The aim is to find the share of Si replaced by Sn at which the mean nearest-neighbour distance of SiO2 (P6_3/mmc) reaches 1.9197 Å, within 0.0200 Å, using r2SCAN calculations in VASP 6.6.1. For now, the runs are limited to the settings 0, 25, 50, 75 and 100 %.

At 75 %, the first result is 1.7807 Å.

Since the value is too low and a single run gives no direction, 50 % is tried next, with a result of 1.6581 Å.

The last change moved away from the target, and 100 %, on the opposite side, gives 1.9140 Å.

Here the result falls within the tolerance around the target 1.9197 Å, and the search ends.